The question is at which biaxial strain in the (10-10) plane the strain normal to the plane of Si5SnC6 (P3m1) reaches 0.27 %, within 0.06 %. I answered it with PBEsol calculations in VASP. The runs are limited to -1.5, -0.75, +0.75 and +1.5 %.

At +0.75 %, the first result is -0.28 %.

The current value is too low. The relevant fact here is that a crystal that is stretched in a plane usually gets thinner across it. Following it, the next setting is -0.75 %. That run gives 0.30 %. This one is within the tolerance. The search is finished.